### Strain along [110] under uniaxial stress required for a target volume per atom in Ge3Sn (P-4m2)

The task is to find the strain along [110] under uniaxial stress at which the volume per atom of Ge3Sn (P-4m2) reaches 26.224 Å³, within 0.010 Å³. This is determined by calculations with GFN1-xTB in tblite. Runs are limited to -1, 0, +1 and +2 %.

The search starts at 0 %, with a result of 26.068 Å³.

The current result is too low. Since stretching a crystal usually gives it more volume, the next run uses +1 %, on the side this indicates. It gives 26.144 Å³.

A straight line through the last two points meets the target at about +2.1 %, so the next run is at +2 %, the nearest available setting. It gives 26.219 Å³.

The result is within the tolerance, so no further runs are needed. Total: three runs.